**Search for a target effective electron mass among crystals that contain scandium**

Among 12 crystals that contain scandium, the one with an effective electron mass of 0.570 mₑ, within 0.020 mₑ, is sought. Candidates are calculated one after another with PBE, using ABINIT. These calculations used structures relaxed in advance with PBEsol.

The band gap of each candidate, known from earlier calculations, is listed in the following table.

| candidate | structure | band gap (eV) |
|---|---|---|
| Sc4InN5 | I4/m | 0.99 |
| YScO3 | P3m1 | 3.72 |
| ScInN2 | R-3m | 1.92 |
| ScAlN2 | R-3m | 0.77 |
| ScGaN2 | R-3m | 1.46 |
| YScGaN3 | P3m1 | 0.80 |
| Sc2AlGaO6 | P-6m2 | 3.30 |
| ScInN2 | P2/m | 1.25 |
| Sc2AlInN4 | I-4m2 | 1.46 |
| ScGaO3 | R3c | 3.95 |
| ScInN2 | P4/mmm | 0.62 |
| YSc2GaN4 | C2/m | 0.57 |

The choice was guided by a trend found in earlier results for crystals that contain scandium: where the band gap is larger, the effective electron mass is mostly larger as well.

The search begins with ScInN2 (P4/mmm), which gives 0.114 mₑ. To raise the result, a candidate with a larger band gap is selected: Sc2AlGaO6 (3.30 eV), giving 0.564 mₑ. Its value lies within the tolerance, and it is thus the crystal sought.